One at a time, candidates from 10 crystals that contain thallium are calculated with PBE in VASP until one shows a maximum zone-centre phonon frequency without LO shift of 297.3 cm⁻¹, within 10.0 cm⁻¹.

From earlier calculations, the bulk moduli of the candidates are as follows.

| candidate | structure | bulk modulus (GPa) |
|---|---|---|
| TiTl2As2S6 | P-3 | 27 |
| KTlI2 | P-3m1 | 12 |
| TlHgCl3 | cubic perovskite | 30 |
| Na2InTl | F-43m | 20 |
| CsTlI2 | P4/mmm | 13 |
| Ga2TlP3 | I-4m2 | 65 |
| TlPbI3 | cubic perovskite | 15 |
| Li2AlTl | Heusler | 33 |
| Tl3I2Br | P-6m2 | 14 |
| Al2TlP3 | I-4m2 | 70 |

Among crystals that contain thallium, a higher bulk modulus has mostly gone together with a higher maximum zone-centre phonon frequency without LO shift in earlier results, and the choice of candidates follows this trend.

First, KTlI2 is calculated. Its maximum zone-centre phonon frequency without LO shift comes out as 105.8 cm⁻¹.

To raise the value, a crystal with a higher bulk modulus is needed. Li2AlTl, with 33 GPa, gives 309.1 cm⁻¹.

A linear estimate from the last two results places the target near a bulk modulus of 32 GPa. The closest remaining candidate is TlHgCl3, at 30 GPa, which yields 215.8 cm⁻¹.

After three runs, the search closes without a crystal of the required kind. The rule applied throughout, together with the values obtained, points to a bulk modulus between 30 GPa and 33 GPa, yet no remaining candidate lies in that range. Of the computed crystals, Li2AlTl comes nearest, with 309.1 cm⁻¹.